# Setting biaxial strain in the (10-10) plane to reach a chosen minimum optical phonon frequency in SrTiO3 (R-3)

This brief records a search for the biaxial strain in the (10-10) plane that brings the minimum optical phonon frequency of SrTiO3 (R-3) to 128.5 cm⁻¹, to within 1.0 cm⁻¹, using r2SCAN as implemented in the unnamed plane-wave code. The admissible settings are limited to -1.5, 0, +1.5 and +3 %.

The first run, at 0 %, gives 135.0 cm⁻¹. The value exceeds the target, and one run alone does not indicate the direction of change. A second run at +1.5 % yields 128.7 cm⁻¹. With this result inside the tolerance, the search stops.